### Tuning the maximum atomic spin moment of Fe2PtRu (P4/mmm) through the strain along [110] under uniaxial stress

The goal is to find the strain along [110] under uniaxial stress at which the maximum atomic spin moment of Fe2PtRu (P4/mmm) comes to 2.424 μB, give or take 0.007 μB. The tool for this is PBEsol, run in GPAW 26.7.0. The calculations could be run only at -1.6, -0.8, 0, +0.8 and +1.6 %.

We start at 0 %. The result is 2.470 μB. So far the value is too high. To learn which way to move, we also run at -1.6 %. That gives 2.405 μB.

Drawing a straight line through the last two results points to about -1.13 %. The closest setting we can use is -0.8 %. It gives 2.438 μB. The search ends without a match. Settings -1.6 % and -0.8 % are neighbours, and the target of 2.424 μB lies between their results. Neither result is within the tolerance, though. The closer of the two is -0.8 %, at 2.438 μB. A straight line between them would reach the target at about -1.14 %.